We ask which of 15 crystals of three elements has a formation energy of -2.573 eV/atom, within 0.100 eV/atom. We compute the formation energy for one candidate at a time with PBEsol in VASP. The table gives the volume per atom of the candidates, taken from earlier calculations.

| candidate | structure | volume per atom (Å³) |
|---|---|---|
| In4Sb3P | P3m1 | 32.21 |
| ZrHf4C5 | R-3m | 12.31 |
| Mg5ZnO6 | C2/m | 9.40 |
| Ti4SiN3 | P6_3/mmc | 10.70 |
| IrCS4 | P2_1/c | 17.58 |
| Zr6FeS2 | P-62m | 17.68 |
| Ga7P5N2 | R3m | 17.50 |
| Mg2ZnN2 | P-3m1 | 11.25 |
| Co2NiTe4 | spinel | 20.26 |
| Mg3Cd3As4 | P-42m | 24.30 |
| Mg3Hg2O5 | Immm | 11.64 |
| Si5Ge5C2 | Pm | 17.54 |
| ScTi3O4 | Cmmm | 9.77 |
| Mg3CdSe4 | P-43m | 26.64 |
| Ni6Si2Ge | P-62m | 10.99 |

Among crystals of three elements, those with a larger volume per atom mostly have a higher formation energy, according to earlier results. The search uses this trend. Mg3Cd3As4 is calculated first. The result is -0.157 eV/atom. Since the value is above the target, we try Mg5ZnO6, with a smaller volume per atom of 9.40 Å³. This gives -2.587 eV/atom. This crystal is therefore the one sought, and the search ends.